We look among 14 tin-doped crystals for one with a substitution energy of 6.1 eV, within 0.2 eV. The substitution energy is calculated for one candidate at a time, with PET-OMAD-S in UPET 0.3.1. Earlier calculations provide the following values of distance to the site's neighbours.

| candidate | crystal structure | defect | mean distance to neighbours (Å) |
|---|---|---|---|
| Al7As5P2 | R3m | Sn-doped, cell of 42 atoms | 2.5611 |
| TiNbAl2Ru4 | R-3m | Sn-doped, cell of 32 atoms | 2.6490 |
| NaAlSi | P4/nmm | Sn-doped, cell of 24 atoms | 2.6829 |
| InCuSe2 | P-4m2 | Sn-doped, cell of 32 atoms | 2.6670 |
| CoNi3Si8 | Pmmm | Sn-doped, cell of 24 atoms | 2.4534 |
| Ti2O3 | R-3c | Sn-doped, cell of 40 atoms | 2.2963 |
| AlNi | CsCl type | Sn-doped, cell of 32 atoms | 2.5638 |
| ZrHf2TiN4 | P2/m | Sn-doped, cell of 32 atoms | 2.2643 |
| Ta2O5 | Cmmm | Sn-doped, cell of 28 atoms | 2.0548 |
| Nb4Al3 | P6/mmm | Sn-doped, cell of 28 atoms | 2.8556 |
| Ga3Sb2As | P3m1 | Sn-doped, +3% biaxial strain in the (0001) plane, cell of 24 atoms | 2.6045 |
| CdGeAs2 | I-42d | Sn-doped, cell of 32 atoms | 2.6042 |
| Nb4FeSi | P4/mcc | Sn-doped, cell of 24 atoms | 2.7619 |
| HfTaNbC3 | I4mm | Sn-doped, cell of 30 atoms | 2.2825 |

For tin-doped crystals, distance to the site's neighbours and substitution energy mostly move in opposite directions in earlier results. A larger distance to the site's neighbours therefore suggests a lower substitution energy.

1. We start with Sn-doped Nb4FeSi. It gives 2.0 eV.
2. Below the target, the search moves to a smaller distance to the site's neighbours and takes Sn-doped Ti2O3 (2.2963 Å). This gives 5.1 eV.
3. A straight line gives about 2.1461 Å for the distance to the site's neighbours. Among the remaining crystals, Sn-doped Ta2O5 (2.0548 Å) is nearest. The result is 6.0 eV.

It meets the target within the tolerance. The search ends after three runs.